# Tuning the density of Cd6TeSe3S2 (P31m) by strain along [0001] under uniaxial stress

Task: find the strain along [0001] under uniaxial stress at which the density of Cd6TeSe3S2 (P31m) reaches 5.488 g/cm³, within 0.005 g/cm³. Calculations with Stillinger-Weber in LAMMPS. Runs are available only at -1.2, 0, +1.2 and +2.4 %.

Start at 0 %. Result: 5.524 g/cm³. +2.4 % was chosen next because stretching a crystal usually lowers its density and the value so far is too high. It gives 5.450 g/cm³. Estimate by straight line: +1.2 %. Next run at +1.2 %: 5.487 g/cm³. That meets the tolerance. No further runs needed.